**Which of the point defects in crystals that contain nitrogen has the wanted change in volume per atom?**

In this exercise, the change in volume per atom of 10 point defects in crystals that contain nitrogen is calculated one at a time with PBEsol in the unnamed plane-wave code until one comes within 0.1 % of 3.4 %.

The table below lists the distance to the site's neighbours of every candidate, taken from earlier calculations.

```
candidate	crystal structure	defect	mean distance to neighbours (Å)
Hf2CN4	P-3m1	Sn-doped, cell of 28 atoms	2.0915
Zr2HfN3	P-3m1	O-doped, cell of 24 atoms	2.3239
VMoN2	P-6m2	Sn-doped, cell of 32 atoms	2.2981
Hf4TiN5	I4/mmm	Nb-doped, cell of 50 atoms	2.2431
InN	wurtzite	Cl-doped, cell of 36 atoms	2.6387
Al3InN4	P3m1	Ge-doped, cell of 32 atoms	1.9135
HfN	rock salt	3.7% Cd	2.3232
Sc2GaIn2N5	R3m	O-doped, cell of 40 atoms	2.3054
Ti2AlN	P6_3/mmc	6.25% Pb	2.6748
YN	rock salt	Se-doped, cell of 54 atoms	2.6336
```

In earlier results for point defects in crystals that contain nitrogen, crystals with a larger distance to the site's neighbours mostly show a larger change in volume per atom. That is the rule used here to select candidates.

We start with Ge-doped Al3InN4. Its change in volume per atom comes out as 0.7 %. That is too low, so the next candidate should have a larger distance to the site's neighbours: O-doped Zr2HfN3, with 2.3239 Å. It gives 0.1 %. Moving to O-doped Zr2HfN3 took the value away from the target. Since distance to the site's neighbours does not tell the whole story, the search continues. With the value below the target, Ti2AlN with 6.25% Pb is chosen for its larger distance to the site's neighbours of 2.6748 Å. It yields 3.4 %. Since the result lies within the tolerance, the search is over and this crystal is the one sought.